The aim is to locate the biaxial strain in the (110) plane for which the mean nearest-neighbour distance of SnSe (rock salt) comes to 2.9533 Å within 0.0040 Å, using PBE in VASP. The calculations can only be done at -2.4, -1.2, 0, +1.2 and +2.4 %, not at values in between.

The first run, at 0 %, gives 3.0287 Å.

At this point the result is too high. We know that stretching a crystal usually moves its atoms apart, so the search moves to -1.2 %, and that run gives 2.9924 Å.

A linear estimate from the last two results points to roughly -2.5 %. Running at -2.4 %, the nearest setting to that, gives 2.9560 Å.

With 2.9560 Å at -2.4 %, the target of 2.9533 Å is reached within tolerance, which took three runs.